Tuning the band gap of Al3AsP2 (P3m1) by pressure

Target: band gap of Al3AsP2 (P3m1) equal to 1.210 eV ± 0.005 eV, varying the pressure. Method: LDA, run in GPAW. Calculations are available only at the following settings: 0, 1, 2 and 4 GPa.

Run 1: at 4 GPa, result 1.109 eV.

An extreme setting was used first and gave a value below the target. The search is thus confined to the settings on the opposite side, of which 1 GPa is taken next. It yields 1.181 eV.

A straight line through the two most recent runs puts the target at roughly -0.2 GPa. The next run uses 0 GPa, the closest possible setting, and yields 1.207 eV.

The deviation from 1.210 eV is within the tolerance. The search is complete after three runs.